Calculations with PBE in GPAW serve to find the strain along [001] under uniaxial stress that brings the band gap of ZnSiO3 (Ibam) to 3.419 eV, to within 0.006 eV. Calculations are available only at -1.2, 0, +1.2 and +2.4 %, so the answer must be chosen from these settings.

A first calculation at +2.4 % yields 3.333 eV. The value from the first run, made at a limiting setting, falls below the target. The search therefore continues on the only side left, where +1.2 % gives 3.379 eV.

A straight line through the two latest results gives about +0.2 % for the target. The nearest available setting, 0 %, yields 3.419 eV. The target of 3.419 eV is thereby reached within the tolerance, after three runs in total.